### Finding the biaxial strain in the (010) plane that gives MgCd4Te5 (Imm2) a set volume per atom

We want the biaxial strain in the (010) plane at which the volume per atom of MgCd4Te5 (Imm2) reaches 36.9 Å³, within 0.1 Å³. PBE calculations in VASP answer this. Our data set gives results at 0, +1.2, +2.4 and +3.6 % only.

The search starts at 0 %, with a result of 35.9 Å³.

Physics points the way here: stretching a crystal usually gives it more volume. With the value too low, we pick +2.4 %. The result is 36.9 Å³.

That is close enough to 36.9 Å³, and we stop here after two runs.